This entry records the search for a crystal, among 10 crystals of four elements, with a minimum direct gap of 2.50 eV, within 0.09 eV. The minimum direct gap is calculated with BLYP in VASP, one candidate at a time. The crystal structures had been relaxed with PBEsol before these calculations were performed. For all candidates, the mean atomic mass is available in advance, as shown below.

| candidate | structure | mean atomic mass (u) |
|---|---|---|
| LiGaSeS | Pmn2_1 | 46.92 |
| Ba8P4H2O | I4/mmm | 82.70 |
| K2ScTlBr6 | Fm-3m | 80.70 |
| Sr2TiGeO6 | P-3m1 | 39.17 |
| ZrHfGe2O8 | Pmm2 | 45.25 |
| MgTiGaIr | F-43m | 83.53 |
| ZrSnPb2O6 | Pmm2 | 72.03 |
| Ba2ZrTiO6 | P4mm | 50.97 |
| ScZn2Al3O8 | R-3m | 27.48 |
| Ba8Sb4H2O | I4/mmm | 106.91 |

Earlier results for crystals of four elements show that those with a higher mean atomic mass mostly have a smaller minimum direct gap. This trend guides the choice of the next candidate.

The first candidate is LiGaSeS, whose minimum direct gap comes out as 0.83 eV. With the value too low, ScZn2Al3O8 is chosen next for its lower mean atomic mass of 27.48 u. The calculation returns 3.87 eV. A linear estimate from the two most recent results places the target near a mean atomic mass of 36.24 u. The closest remaining candidate is Sr2TiGeO6 (39.17 u), which yields 2.44 eV. This crystal therefore meets the target of 2.50 eV within the tolerance and is the one sought.